Crystals of space group I4/mcm that contain silicon screened for density

I used PBE in VASP to find which of 11 crystals of space group I4/mcm that contain silicon reaches a density of 4.94 g/cm³. The tolerance was 0.40 g/cm³, and each run covered one candidate. The candidates and their known mean atomic mass:

| candidate | mean atomic mass (u) |
|---|---|
| Ti5Si3 | 40.45 |
| Ta2Si | 129.99 |
| Ta5Si3 | 123.63 |
| Fe5SiB2 | 41.12 |
| Ba5Si3 | 96.36 |
| Zr5Si3 | 67.55 |
| Zr2Si | 70.18 |
| Sr5Si3 | 65.29 |
| Nb5Si3 | 68.60 |
| Ca5Si3 | 35.58 |
| Mo5Si3 | 70.50 |

Earlier results tell us something about crystals of space group I4/mcm that contain silicon. When the mean atomic mass is higher, the density is mostly higher too. I relied on that. I started with Fe5SiB2, which gives 6.99 g/cm³. The result is above the target. I moved to a crystal with a lower mean atomic mass, Ca5Si3 with 35.58 u. It comes out at 2.19 g/cm³. The value is too low. Next came Ti5Si3, with a higher mean atomic mass of 40.45 u. That gives 4.35 g/cm³. I stopped the search after three runs without a match. We were aiming for 4.94 g/cm³. The results and the search rule put the wanted mean atomic mass between 40.45 u and 41.12 u. No candidate left untried has a mean atomic mass in that window. The closest was Ti5Si3, with 4.35 g/cm³.